This search covers 11 crystals with the Heusler structure that contain germanium. The aim is a minimum optical phonon frequency of 235.1 cm⁻¹, within 7.0 cm⁻¹, calculated with PBEsol in the unnamed plane-wave code, one crystal after another. Known beforehand for all candidates, the mean atomic mass is:

```
candidate  mean atomic mass (u)
LiIn2Ge                      77
Ir2SiGe                     121
TaRuGe2                     107
Ni2AgGe                      74
MnRh2Ge                      83
CrCo2Ge                      61
MnCo2Ge                      61
PtWGe2                      131
LiCo2Ge                      49
TiCo2Ge                      60
MnNi2Ge                      61
```

Within crystals with the Heusler structure that contain germanium, earlier results show that a higher mean atomic mass mostly means a lower minimum optical phonon frequency. The search relies on this rule for these crystals only.

Ir2SiGe goes first, with a minimum optical phonon frequency of 61.2 cm⁻¹. The result lies below the target. Next is LiCo2Ge, whose mean atomic mass is lower (49 u), and it yields 233.4 cm⁻¹. This crystal fits 235.1 cm⁻¹, so the search closes after two runs.